**Which biaxial strain in the (10-10) plane brings AlH3 (R-3c) to the target minimum direct gap?**

Using r2SCAN in VASP 6.6.1, we look for the biaxial strain in the (10-10) plane at which AlH3 (R-3c) has a minimum direct gap of 3.32 eV, give or take 0.03 eV. The settings we can compute are limited to -1, 0, +1 and +2 %.

The starting point is +1 %, with a result of 2.97 eV. Too low so far. Since one run gives no direction, we add a run at +2 % and get 2.77 eV. A straight line through the last two runs reaches the target at about -0.7 %. The nearest available setting is -1 %, which gives 3.34 eV. The run at -1 % gives 3.34 eV, which meets the target. The search took three runs.